### The volume per atom of crystals of space group Cmm2 and a search for a target value

Which of 11 crystals of space group Cmm2 has a volume per atom of 19.5 Å³, within 0.6 Å³? We calculate the volume per atom with MACE-MPA-0+D3(BJ) in MACE, one candidate at a time.

We do not need to calculate the mean atomic mass. It is known for all candidates:

```
candidate	mean atomic mass (u)
Si2GeSnO8	31
Ga2In2SbP3	73
ZrHfGe2O8	45
SiGe2SnO8	35
Al2Ga2SbAs3	67
NbCu3Te2S2	75
Li2TeO3	32
HfGe2SnO8	48
BeCd3Se2S2	71
ZrHfTi2O8	41
VCu3Se2S2	58
```

To choose, we use what earlier results show for crystals of space group Cmm2. Those with a higher mean atomic mass mostly have a larger volume per atom as well.

Our first calculation is for SiGe2SnO8. It gives 9.8 Å³. We are below the target. So we look for a higher mean atomic mass. VCu3Se2S2, at 58 u, gives 19.7 Å³. It meets the target within the tolerance. We have found our crystal.